The question was which of 8 tungsten-doped crystals that contain boron had a change in volume per atom of -2.335 %, within 0.200 %. We calculated the change in volume per atom one candidate at a time, with r2SCAN in the unnamed code.

From earlier calculations we already had the distance to the site's neighbours of each candidate, listed below.

| candidate | crystal structure | defect | mean distance to neighbours (Å) |
|---|---|---|---|
| ThReB4 | Cmmm | W-doped, cell of 24 atoms | 2.44 |
| ZrB2 | P6/mmm | W-doped, cell of 24 atoms | 2.50 |
| ScB2 | P6/mmm | W-doped, cell of 24 atoms | 2.46 |
| VB2 | P6/mmm | W-doped, cell of 24 atoms | 2.33 |
| HfB2 | P6/mmm | W-doped, cell of 24 atoms | 2.48 |
| CrB | Cmcm | W-doped, cell of 24 atoms | 2.25 |
| TiB | Pnma | W-doped, cell of 32 atoms | 2.37 |
| NbB2 | P6/mmm | W-doped, cell of 54 atoms | 2.43 |

Earlier results for tungsten-doped crystals that contain boron showed that those with a larger distance to the site's neighbours mostly had a smaller change in volume per atom. We used that to guide the choice.

We picked W-doped VB2 to start with, and it came out at 1.750 %. To bring the value down, the next pick had a larger distance to the site's neighbours. It was W-doped ZrB2, whose distance to the site's neighbours was 2.50 Å, and the result was -2.376 %. That matched the target of -2.335 %, and the search ended after two runs.